**Finding the crystal among films with (010) faces that contain oxygen with the wanted ionisation energy**

The aim here is to find, among 11 films with (010) faces that contain oxygen, one with an ionisation energy of 5.918 eV to within 0.100 eV. Each candidate gets its own PBEsol calculation in the unnamed plane-wave code, one after the other.

From previous calculations we know the band gap for every candidate. Here they are:

```
candidate        crystal structure    film  band gap (eV)
SiGeO4(010)                   Cmmm   6.1 Å           2.54
Mg3Cd2O5(010)                 Immm   4.4 Å           1.68
ScTaO4(010)                   P2/c  17.0 Å           4.04
Na2PbO2(010)            P2_12_12_1  10.1 Å           2.17
NbVO5(010)                      Cm   9.2 Å           1.66
Cd2Ag3BiO6(010)               C2/m   5.1 Å           0.15
Li2O(010)                     Pnma   4.6 Å           2.48
GeTe2O6(010)                P2_1/c  13.8 Å           2.56
MgZnO2(010)                   C2/m   6.0 Å           1.05
Zn2SiO4(010)                  Pbam   4.7 Å           1.77
SrSO3(010)                  P2_1/m  10.5 Å           3.85
```

Earlier results for films with (010) faces that contain oxygen show that those with a larger band gap mostly have a higher ionisation energy. We use this to guide the choice. We began with Mg3Cd2O5(010), whose ionisation energy comes out at 5.143 eV. To bring the value up to the target, we chose a crystal with a larger band gap, namely Li2O(010) at 2.48 eV. The result is 3.830 eV. Contrary to the rule of thumb, Li2O(010) took us further from the target. Clearly the band gap doesn't decide everything, and the search goes on. To bring the value up to the target, we chose a crystal with a larger band gap, namely SrSO3(010) at 3.85 eV. The result is 5.853 eV. With that, we have found the crystal we wanted, and no further candidates need checking.